**Screening crystals of space group I-4 by bulk modulus**

The question now is which of 13 crystals of space group I-4 has a bulk modulus of 187.7 GPa, to within 6.0 GPa. I calculate the bulk modulus with SevenNet-l3i5 in SevenNet 0.13.0, one candidate at a time.

For each candidate the volume per atom is already available from earlier calculations. I list them here.

| candidate | volume per atom (Å³) |
|---|---|
| ZrSi4C5 | 11.3 |
| LiSiBSe4 | 22.6 |
| Si4PbC5 | 11.7 |
| Zn2SiGeP4 | 20.0 |
| SrCaWMoO8 | 14.5 |
| ZnGaInTe4 | 33.3 |
| ScAlCdTe4 | 35.4 |
| MgBeGe2As4 | 22.9 |
| LuYV2O8 | 11.9 |
| Ga4SbAsP2 | 23.5 |
| MgZnHg2Te4 | 34.4 |
| Sn9C | 31.2 |
| Mg4ScNbO8 | 13.9 |

Within crystals of space group I-4, earlier results point to a trend: the volume per atom and the bulk modulus mostly move in opposite directions. I choose the next candidate with this in mind. I start with Zn2SiGeP4, whose bulk modulus comes out at 72.5 GPa. The result is too low. The next candidate should have a smaller volume per atom, so I take Si4PbC5, with 11.7 Å³, and obtain 179.9 GPa. That is too low, so I turn to a crystal with a smaller volume per atom: ZrSi4C5, at 11.3 Å³. It gives 187.1 GPa. The result lies within the tolerance of the target, which makes this the crystal I wanted.